**Selection of a crystal by elastic constant C11 from crystals with the cubic Laves structure**

Which of 14 crystals with the cubic Laves structure has an elastic constant C11 of 185.2 GPa, within 8.0 GPa, is determined with PBEsol in the unnamed code, the elastic constant C11 being calculated for one candidate at a time.

The table below lists the volume per atom of the candidates as known from earlier calculations.

<table>
<tr><th>candidate</th><th>volume per atom (Å³)</th></tr>
<tr><td>ZrMn2</td><td>13.844</td></tr>
<tr><td>TaCo2</td><td>12.216</td></tr>
<tr><td>ThIr2</td><td>18.419</td></tr>
<tr><td>BaAl2</td><td>24.626</td></tr>
<tr><td>ZrCo2</td><td>13.116</td></tr>
<tr><td>V2Mo</td><td>13.867</td></tr>
<tr><td>HfNi2</td><td>13.297</td></tr>
<tr><td>TiZn2</td><td>14.445</td></tr>
<tr><td>LuAl2</td><td>18.821</td></tr>
<tr><td>HfMo2</td><td>17.520</td></tr>
<tr><td>YAl2</td><td>19.828</td></tr>
<tr><td>TaNb2</td><td>18.099</td></tr>
<tr><td>LaAl2</td><td>21.824</td></tr>
<tr><td>ThPt2</td><td>19.277</td></tr>
</table>

For crystals with the cubic Laves structure, a larger volume per atom has mostly been found together with a lower elastic constant C11. The next candidate is chosen on this basis.

1. As the first candidate, ThPt2 is calculated, and its elastic constant C11 comes out as 275.8 GPa.
2. The result exceeds the target, and a candidate with a larger volume per atom is therefore chosen, namely BaAl2 (24.626 Å³). It yields 90.4 GPa.
3. Linear estimation from the last two results gives a volume per atom of about 21.891 Å³. The nearest remaining candidate, LaAl2 (21.824 Å³), is calculated and gives 145.9 GPa.
4. The last two results, joined by a straight line, suggest a volume per atom of about 19.840 Å³. Among those left, YAl2 (19.828 Å³) is closest, and it gives 182.2 GPa.

The target value of 185.2 GPa is reached with this crystal, after four runs in total.